The aim of this search is to find the share of Cl replaced by F at which the volume per atom of Na4TlBrCl4 (R-3m) reaches 17.75 Å³, within 0.40 Å³. The question is answered with PET-MAD-S 1.6 calculations in UPET 0.3.1. Only the settings 0, 12.5, 62.5, 87.5 and 100 % are available for the runs.

The first calculation, at 0 %, gives 24.88 Å³. The search began at one of the two extreme settings, and the value obtained there was too high. This leaves only the settings on a single side as options, and 12.5 % was run next. It gave 23.75 Å³. By a linear estimate from the two most recent runs, the target lies at about 79 %. The calculation at the nearest available setting, 87.5 %, gives 17.95 Å³. The value now agrees with the target of 17.75 Å³ within the tolerance, and the search is complete after three runs.